Here we want to know what strain along [0001] under uniaxial stress brings the volume per atom of ZnCO3 (R-3c) to 9.20 Å³, within a tolerance of 0.01 Å³. Each step is a calculation with AM05 using SIESTA 5.4.2. You cannot pick any value you like here. Runs are possible at -3.6, -2.4, -1.2 and 0 %, and at no other settings.

To begin, a run at 0 % yields 9.39 Å³.

So far the value is too high. Since stretching a crystal usually gives it more volume, the next setting should lie on the side this points to, so we try -1.2 %. It gives 9.32 Å³.

Using a straight line through the two latest results, the estimate is about -3.3 %. The closest setting we can use is -3.6 %, and it yields 9.20 Å³.

Here the result matches the target of 9.20 Å³ within the tolerance, and the search ends.